For P (bcc), the task is to tune the volume per atom until the pressure is 1.2 GPa, within 0.6 GPa. Each setting is calculated with BLYP in the unnamed plane-wave code. The setup allows runs at 14.323, 15.625, 16.276, 16.927 and 18.229 Å³ only, and nothing in between.

Our first calculation was done at 16.276 Å³. It gives 0.1 GPa. Our current value was too low. Physics helps here: a smaller volume means a higher pressure. That fixes the side of the next setting, 14.323 Å³, and the run there gave 11.4 GPa.

Between 14.323 Å³ and 16.276 Å³ the value passes the target, so we tried 15.625 Å³ next. The result is 3.1 GPa. The target of 1.2 GPa lies between the results for 15.625 Å³ and 16.276 Å³, which are neighbouring settings, but neither result falls within the tolerance. The closest is 16.276 Å³, at 0.1 GPa. A straight line between the two results reaches the target at about 16.04 Å³.